# Setting the lattice parameter a of FeCoPd (P3m1): a search over share of Pd replaced by Ni

At which share of Pd replaced by Ni does the lattice parameter a of FeCoPd (P3m1) reach 2.527 Å, within 0.010 Å? This is answered with PBEsol calculations in the unnamed code. The available settings are limited to 0, 33.3, 66.7 and 100 %.

Run 1 at 33.3 % yields 2.561 Å. Above target, direction not yet known. A second run at 100 % yields 2.459 Å. A straight line through the last two runs reaches the target at about 56 %. The nearest available setting, 66.7 %, gives 2.505 Å. Settings 33.3 % and 66.7 % are neighbours, and the target 2.527 Å falls between their results. Both lie outside the tolerance, so no setting is accepted. 66.7 % comes closest, with 2.505 Å. By linear interpolation the target corresponds to roughly 54 %.

The following table lists each of the runs above in the order in which they were carried out.

```
share replaced (%)  a (Å)
33.3                2.561
100                 2.459
66.7                2.505
```